Task: which of 8 crystals of three elements has a refractive index of 1.9, within 0.1? We calculate the refractive index with LDA in VASP, one candidate at a time. Earlier calculations provide one more number per candidate, the band gap. See the table.

```
candidate         structure  band gap (eV)
LuYO3                  P3m1          4.297
KHF2                 I4/mcm          7.225
Al4AsP3                Pmm2          1.194
BaLiH3     cubic perovskite          2.129
CsAsF6                  R-3          5.507
NaAlO2                 R-3m          5.234
MgSnO3                  R-3          2.890
HfRhSb         half-Heusler          1.198
```

Earlier results for crystals of three elements show a pattern. Those with a larger band gap mostly have a lower refractive index. This guides our choice. Candidate 1 is BaLiH3. We get a refractive index of 2.3. The value is above the target. So the next crystal should have a larger band gap. MgSnO3 has 2.890 eV, and it gives 2.0. This matches the target of 1.9. The search ends here.